## Finding the biaxial strain in the (001) plane that gives La (fcc) its wanted density

For La (fcc), we search for the biaxial strain in the (001) plane that yields a density of 7.008 g/cm³ within 0.020 g/cm³, running PBEsol calculations in VASP 6.6.1. Runs are available at -2, -1, 0, +1 and +2 % and at no other settings.

The first run, at 0 %, gives 6.910 g/cm³. The current result is too low, and stretching a crystal usually lowers its density. The next run therefore uses -1 % and yields 7.005 g/cm³. This is within the tolerance of the target value, so the search ends.